### Searching films that contain ruthenium for a chosen surface energy

Task: among 12 films that contain ruthenium, find one whose surface energy is 1.06 J/m², within 0.05 J/m². The surface energy comes from MACE-MPA-0 calculations in MACE 0.3.16, done one at a time.

For each candidate, the mean nearest-neighbour distance is already known from previous calculations. The table lists these values.

| candidate | crystal structure | film | mean nearest-neighbour distance (Å) |
|---|---|---|---|
| Al6Co2RhRu3(100) | P2/m | 12.4 Å | 2.52 |
| RuAsN(100) | Pmn2_1 | 4.2 Å | 1.92 |
| TaAlCoRu(110) | P4mm | 8.8 Å | 2.55 |
| Al3Ru4Mo(100) | I4/mmm | 10.6 Å | 2.58 |
| Sr2RuMoO6(100) | I4/m | 8.4 Å | 2.07 |
| ZrRuN2(11-20) | R-3m | 6.6 Å | 2.07 |
| TiRuGe(001) | P4/nmm | 18.2 Å | 2.59 |
| Al5CoRu4(110) | P4/mmm | 8.3 Å | 2.55 |
| Ru2SbP(100) | Pmn2_1 | 9.4 Å | 2.40 |
| ErNiRuSi2(100) | I-4m2 | 4.0 Å | 2.43 |
| RuO2(110) | rutile | 12.6 Å | 1.95 |
| PtRu2(001) | Immm | 8.3 Å | 2.65 |

Previous results for films that contain ruthenium suggest a link: a larger mean nearest-neighbour distance mostly comes with a higher surface energy. The choice of candidates follows this.

For a start, RuAsN(100) is taken. Its surface energy is 0.73 J/m².

That is too low, so the next candidate has a larger mean nearest-neighbour distance: ZrRuN2(11-20), with 2.07 Å. It gives 1.46 J/m².

A straight line through the last two results puts the target at a mean nearest-neighbour distance of about 1.99 Å. Of the remaining candidates, RuO2(110) comes nearest, with 1.95 Å, and gives 1.09 J/m².

This crystal meets the target, which ends the search after three runs.